## The biaxial strain in the (110) plane required for a target strain normal to the plane in Si2GeSn (P-4m2)

The aim was to find the biaxial strain in the (110) plane for which the strain normal to the plane of Si2GeSn (P-4m2) equals −0.855 % within 0.080 %. All runs used PBEsol in GPAW. Calculations are available only at the following settings: -1, -0.5, +0.5 and +1 %.

The search started at +0.5 % with a result of −0.420 %.

Because a crystal that is stretched in a plane usually gets thinner across it, a value that is too high indicates on which side the target lies. The next run was therefore made at +1 % and yielded −0.841 %. This lies within the tolerance of the target value, and the search therefore stops here.